This search looked for the share of Ta replaced by V that brought the Poisson's ratio of TaB2 (P6/mmm) to 0.23, with a tolerance of 0.01, using PBEsol in Quantum ESPRESSO. Only the settings 0, 33.3, 66.7 and 100 % were available for the runs.

A first calculation was made at 33.3 %. The result was 0.21. The value was below the target. Since one run gave no direction, a second run followed at 100 %, giving 0.17. The previous step moved away from the target, so the search turned to 0 %, on the other side. This gave 0.23. The result lay close enough to the target of 0.23, so the search stopped here.